Goal: among 12 crystals that contain gallium, find one with a band gap of 0.417 eV, within 0.100 eV. Band gap is calculated one candidate at a time with LDA in SIESTA 5.4.2. Before this step, each structure was relaxed with PBEsol. Known mean atomic mass for each candidate:

```
candidate    structure  mean atomic mass (u)
ScGaN2            R-3m                  35.7
Al2GaBAs4           Cm                  54.3
Ga2AgAuS4       P222_1                  71.6
MnGaFe2        Heusler                  59.1
TaGaAs              C2                 108.5
Al5GaN6           P31m                  24.1
AlGa4As4P           Cm                  63.7
ScAlGa2N4        P-42m                  33.4
Na2Ga2Te3Se       Fmm2                  80.9
TiGaSb            Fdd2                  79.8
GaSbPN            P3m1                  59.1
YAl2GaO6           R32                  30.9
```

Guide for the selection: in earlier results for crystals that contain gallium, mean atomic masses and band gaps mostly move in opposite directions. TiGaSb is run first and gives 0.000 eV. Result too low. Next candidate Ga2AgAuS4, mean atomic mass 71.6 u, lower than before. Result 0.509 eV. That matches the target of 0.417 eV, so this crystal is the answer. Search closed after two runs.